### Finding the strain along [0001] under uniaxial stress that gives AuPt (WC type) a chosen density

At which strain along [0001] under uniaxial stress does the density of AuPt (WC type) come to 20.24 g/cm³, within 0.01 g/cm³? We answer this with PBEsol calculations in SIESTA. We can run the calculation at -1, -0.5, 0, +0.5 and +1 %, and at no other setting.

At 0 %, the first run yields 20.15 g/cm³. The value so far is too low. We know that stretching a crystal usually lowers its density. The next setting is therefore -0.5 %. It gives 20.19 g/cm³. The linear estimate from the last two runs is about -1.12 %. We run the nearest setting, -1 %. The result is 20.24 g/cm³. This matches the target of 20.24 g/cm³ within the tolerance. The search ends after three runs.